Target: a maximum zone-centre phonon frequency without LO shift of 191.9 cm⁻¹, give or take 20.0 cm⁻¹. Candidates: 11 crystals of space group P3m1. Method: MACE-MPA-0 in MACE, one crystal per run. The mean atomic mass is known for all candidates. Here it is:

\begin{tabular}{lr}
\hline
candidate & mean atomic mass (u) \\
\hline
CaAlCdSi2 & 47.1 \\
AlB2Sb2As & 61.2 \\
GeC & 42.3 \\
Zn3CdS4 & 54.6 \\
NiRhRu2 & 90.9 \\
Mg3Cd5SeS7 & 58.6 \\
NbGeC2 & 47.4 \\
MnFePd9Pt & 105.3 \\
In4Co3Au & 104.1 \\
Si3Sn5 & 84.7 \\
LiInSe2 & 69.9 \\
\hline
\end{tabular}

Among crystals of space group P3m1, a higher mean atomic mass has mostly gone with a lower maximum zone-centre phonon frequency without LO shift in earlier results, so the search uses that.

1. We start with Zn3CdS4, which gives 317.6 cm⁻¹.
2. Since that is too high, we pick a crystal with a higher mean atomic mass, namely LiInSe2 at 69.9 u. It gives 379.0 cm⁻¹.
3. LiInSe2 went the wrong way, against the rule of thumb. The mean atomic mass does not decide everything. We continue. Since that is too high, we pick a crystal with a higher mean atomic mass, namely In4Co3Au at 104.1 u. It gives 201.4 cm⁻¹.

This is the crystal that was sought, with a value matching 191.9 cm⁻¹.